## Searching crystals of space group P3m1 that contain sulfur for a target minimum direct gap

Among 14 crystals of space group P3m1 that contain sulfur, we look for a minimum direct gap of 0.9 eV within 0.1 eV. Candidates are run one after another with PBEsol+D3 in SIESTA. From earlier calculations, the mean nearest-neighbour distance of every candidate is already known:

```
candidate   mean nearest-neighbour distance (Å)
Zn2SeS                                   2.3598
MgZnCdS3                                 2.3881
In4TeSe2S                                2.6703
Mg2SeS                                   2.4868
NaLiS2                                   2.4449
SnSeS                                    2.6469
Zn4TeS3                                  2.3310
Al2Ga2Se3S                               2.4312
MgZn3Se2S2                               2.3674
Al2CS                                    2.0379
Mg4TeS3                                  2.4811
Cd2SeS                                   2.5506
MgCd3Se2S2                               2.5123
Ga4Te2SeS                                2.4874
```

Earlier results for crystals of space group P3m1 that contain sulfur show that those with a larger mean nearest-neighbour distance mostly have a smaller minimum direct gap. This guides the choice of candidates.

We start with In4TeSe2S, which gives 0.2 eV. Below target, so we choose a smaller mean nearest-neighbour distance. MgCd3Se2S2 (2.5123 Å) gives 1.1 eV. A linear estimate based on the last two results gives a mean nearest-neighbour distance of about 2.5474 Å. Of the remaining crystals, Cd2SeS is closest at 2.5506 Å, and its result is 0.9 eV. This crystal is the one sought, so the search ends after three runs.